Suppose we want the effective electron mass of LaClO (P4/nmm) to be 1.053 mₑ, give or take 0.020 mₑ. What biaxial strain in the (100) plane is needed? Calculations with PBEsol+D3(BJ), using SIESTA, will tell us. Before these calculations, the crystal structures were relaxed with a different method, PBE. Runs are possible at 0, +1.5, +3 and +4.5 %, and at no other settings in between or beyond these.

We begin at 0 %, which gives 0.856 mₑ.

As the first run was made at an end of the range and fell short, there is just one direction left to explore. Trying +3 % gives 0.999 mₑ.

The last two runs define a straight line, which crosses the target near +4.1 %. The closest setting on offer is +4.5 %. It gives 1.099 mₑ.

The search stops here without a setting that works. For +3 % and +4.5 %, which sit side by side among the available settings, the results lie either side of 1.053 mₑ but both fall outside the tolerance. The better of the two is +4.5 %, at 1.099 mₑ. A straight line between them crosses the target at about +3.8 %.